The goal is a lattice parameter a of 2.958 Å, within 0.004 Å, for Fe2NiRu (P4/mmm). The setting to adjust is the pressure, and each run uses MACE-MPA-0 in MACE. Keep in mind that calculations are possible at 0, 5, 10, 15 and 20 GPa only.

The first run, at 0 GPa, gives 2.992 Å. So far the result is too high, and it is known that pressure usually shortens the lattice parameters. The search therefore continues with 5 GPa and obtains 2.968 Å. Further along the same way, at 10 GPa, the result is 2.946 Å. Between the neighbouring settings 5 GPa and 10 GPa, the results bracket 2.958 Å, yet both miss the tolerance. Of the two, 5 GPa comes closest with 2.968 Å. Interpolating linearly, the target would be reached near 7.3 GPa.